### Share of O replaced by S needed to reach a target formation energy in TiO2 (rutile)

For TiO2 (rutile), the question is which share of O replaced by S gives a formation energy of −2.666 eV/atom, within 0.090 eV/atom. Calculations with PBEsol, run in SIESTA 5.4.2, are used to answer it. Keep in mind that runs exist only for 0, 25, 50, 75 and 100 %, so the answer must be one of these settings.

At 0 %, the starting point, the result is −3.237 eV/atom. Run one used an extreme setting and fell short of the target. With only one direction left to try, 25 % came next and gave −2.665 eV/atom. This is close enough to −2.666 eV/atom to stop, after two runs in total.